Reaching a chosen density in NiGe (Pnma) by adjusting biaxial strain in the (100) plane

Our aim is to tune the biaxial strain in the (100) plane until the density of NiGe (Pnma) equals 7.99 g/cm³ within 0.01 g/cm³, with every step computed using PET-OMat-S in UPET 0.3.1. In answering it, we can draw only on calculations at -2.4, -1.6, -0.8 and 0 %, the settings at which runs are possible.

The search opens with a run at -2.4 %, and the result is 8.15 g/cm³. The result up to this point is too high. It is known that stretching a crystal usually lowers its density, so the setting has to be shifted accordingly, and with -0.8 % the calculation gives 8.04 g/cm³.

Drawing a straight line through the two latest results, we expect the target near -0.07 %. We therefore run at 0 %, the closest setting available, and obtain 7.99 g/cm³. The result is close enough to the target value of 7.99 g/cm³ to fall within the tolerance, and the search is complete after three runs.